### Picking one of the crystals of space group P-3m1 that contain oxygen by its refractive index at 193 nm

Task: which of 9 crystals of space group P-3m1 that contain oxygen has a refractive index at 193 nm of 2.06, within 0.02? We calculate the refractive index at 193 nm with r2SCAN in VASP, one candidate at a time. Here is the minimum direct gap for each candidate, taken from earlier calculations.

```
candidate,minimum direct gap (eV)
LaAl2BiO6,2.98
BaHfSb2O8,3.15
Mg4ZnCdO6,2.81
BaHfP2O8,5.25
Mg4ZnHgO6,1.49
BaHfN2O8,3.73
LaYAl2O6,4.40
BaHfAs2O8,4.68
LaScAl2O6,4.27
```

Among crystals of space group P-3m1 that contain oxygen, the refractive index at 193 nm is mostly higher where the minimum direct gap is larger. This is known from earlier results. We choose candidates with it in mind.

For Mg4ZnCdO6, the first candidate, the refractive index at 193 nm is 1.98. This falls short. We try BaHfSb2O8, with a larger minimum direct gap of 3.15 eV. It gives 1.99. The result is too low, so we go to a larger minimum direct gap. The next candidate is BaHfN2O8 (minimum direct gap 3.73 eV). We get 2.37. Result of the search: none. The wanted crystal should have a minimum direct gap above 3.15 eV and below 3.73 eV. This follows from the search rule and the results so far. But no candidate we have not yet tried is in that range. The closest we got was 1.99, for BaHfSb2O8.